Question: which of 11 crystals that contain aluminium reaches a minimum direct gap of 0.428 eV, to within 0.100 eV? Candidates are run one after another with PBEsol in Quantum ESPRESSO 7.5.

Earlier calculations give the mean nearest-neighbour distance of each candidate, listed below.

```
candidate            mean nearest-neighbour distance (Å)
AlGa2InP4 (Amm2)                                  2.3785
Al2GaN3 (P3m1)                                    1.9011
AlGa2Sb2As (C222_1)                               2.5318
AlGaBi2O6 (R3)                                    1.9966
Al4AsP3 (Cm)                                      2.3757
Al2GaIn3N6 (P31m)                                 1.9595
Al2In3BN6 (Cm)                                    1.8466
AlGaInAs3 (Imm2)                                  2.4908
AlSiP (P3m1)                                      2.3331
AlB2AsP2 (I-4m2)                                  2.0807
Sc2Al2GaN5 (Imm2)                                 1.9445
```

In earlier results for crystals that contain aluminium, the ones with a larger mean nearest-neighbour distance have mostly had a smaller minimum direct gap. We use this to pick the next candidate. We start with Al2GaIn3N6, which gives 0.743 eV. Too high. We move to a larger mean nearest-neighbour distance and try AlB2AsP2 (2.0807 Å), which gives 0.559 eV. Since that is too high, we pick Al4AsP3, whose mean nearest-neighbour distance is larger at 2.3757 Å. Its result is 1.585 eV. Al4AsP3 didn't behave as the rule of thumb suggests, and the result drifted from the target. Other factors besides the mean nearest-neighbour distance matter here, and we keep going. Since that is too high, we pick AlGa2Sb2As, whose mean nearest-neighbour distance is larger at 2.5318 Å. Its result is 0.374 eV. This is the crystal the search was after, found after four runs.